## The strain normal to the plane of MgCd2HgSe4 (I-42m) as a function of biaxial strain in the (001) plane: locating a target value

We want to find the biaxial strain in the (001) plane at which MgCd2HgSe4 (I-42m) has a strain normal to the plane of -1.840 %, to within 0.300 %. The calculations are done with LDA in CP2K. No settings other than -2.4, -1.2, +1.2 and +2.4 % can be used for a run.

We begin with -2.4 %, which yields 3.361 %. Known from physics: a crystal that is stretched in a plane usually gets thinner across it. With the current value too high, the search moves to +1.2 % and obtains -1.761 %. The result is within the tolerance, which completes the search. In total we made two runs.